This search varies the biaxial strain in its plane for Sb2Te3 (single layer). The target is a band gap of 0.51 eV, give or take 0.01 eV. The calculations use PBE in the unnamed code. Runs are possible only at -2, -1, 0, +1 and +2 %.

The search begins with a run at 0 %, which gives 0.68 eV. The value is above the target. The direction is not yet known, so a second run follows at −1 %. It gives 0.77 eV. A straight line through the last two runs reaches the target at about +1.9 %. The nearest available setting is +2 %. It gives 0.51 eV. This is close enough to the target of 0.51 eV. The search is complete.

The table gives each run in the sequence in which it was done.

```
strain (%)  band gap (eV)
0                    0.68
−1                   0.77
2                    0.51
```